Target: an ionisation energy of 5.748 eV, within 0.060 eV, among 13 films that contain gallium. Each candidate is calculated separately with LDA in GPAW. Before these calculations, the structures had been relaxed with r2SCAN.

From earlier calculations, the band gap of each candidate is already known:

```
candidate,crystal structure,film,band gap (eV)
GaInS3(100),C2/m,8.0 Å,1.3
AlGa2Sb2As(11-20),P3m1,4.2 Å,1.3
GaIn2SbAs2(010),Imm2,6.4 Å,0.3
GaAlN2(11-20),P3m1,6.3 Å,2.3
GaAlP2(11-20),P3m1,9.6 Å,1.6
Al3Ga2P5(010),Cm,5.8 Å,0.4
AlGa2Sb3(11-20),P3m1,4.4 Å,1.1
Ga3AlN4(010),Cm,7.9 Å,1.9
Ga2InSbAs2(11-20),P3m1,4.3 Å,1.3
GaBN2(11-20),P3m1,8.6 Å,2.2
Ga2InAsP2(010),Cm,8.0 Å,1.2
GaSb(110),zinc blende,13.0 Å,0.4
AlGaInP3(010),Cm,3.9 Å,2.0
```

Guide for the choice: in earlier results for films that contain gallium, those with a larger band gap mostly also have a higher ionisation energy. Starting with Ga2InAsP2(010), the calculated ionisation energy is 5.402 eV. The result is below the target, so the next candidate should have a larger band gap. GaAlP2(11-20) has 1.6 eV and comes out at 5.787 eV. That is the one. Finished after two runs.